**Finding the strain along [1-100] under uniaxial stress that sets the density of HfMoN2 (P-6m2)**

At which strain along [1-100] under uniaxial stress does the density of HfMoN2 (P-6m2) reach 11.442 g/cm³, within 0.009 g/cm³? We answer this with PBE calculations in VASP. The available settings are -3, -2, -1 and 0 %. No other settings can be run.

First run: 0 %, giving 11.382 g/cm³. The value so far is too low. Since stretching a crystal usually lowers its density, the next setting is −1 %. It gives 11.444 g/cm³.

That matches 11.442 g/cm³ within the tolerance, and the search is done. An interpolation between runs puts exactly 11.442 g/cm³ at about −0.97 %.